Our aim was to locate the biaxial strain in the (111) plane at which FeO (rock salt) has a volume per atom of 9.82 Å³, allowing a deviation of 0.01 Å³, and we did this through a series of r2SCAN calculations in VASP 6.6.1. The calculations could only be carried out at 0, +0.8, +1.6 and +2.4 %, so the answer has to be read from these settings.

The first run, at 0 %, gave 9.71 Å³.
The value obtained so far was too low, and since stretching a crystal usually gives it more volume, the search moved to +0.8 %, which gave 9.76 Å³.
The last two runs, joined by a straight line, point to about +1.76 %. At +1.6 %, the nearest setting we could use, the calculation gave 9.82 Å³.
That is close enough to the target of 9.82 Å³, and no further runs were needed.